We look for the shear strain between [1-100] and [11-20] at which the minimum direct gap of Al3AsP2 (P3m1) reaches 4.085 eV, within 0.020 eV, using PBE0 in PySCF. Before these calculations, the crystal structures were relaxed with LDA. Only the settings 0, +2.25, +4.5 and +6.75 % are available for runs.

First, at +4.5 %: 3.849 eV. Too low so far. To find the right direction, a second run at +6.75 % is made, giving 3.690 eV.

That step went the wrong way, so the next run is at 0 %, on the other side. It gives 4.092 eV. The target of 4.085 eV is thus met within the tolerance after three runs.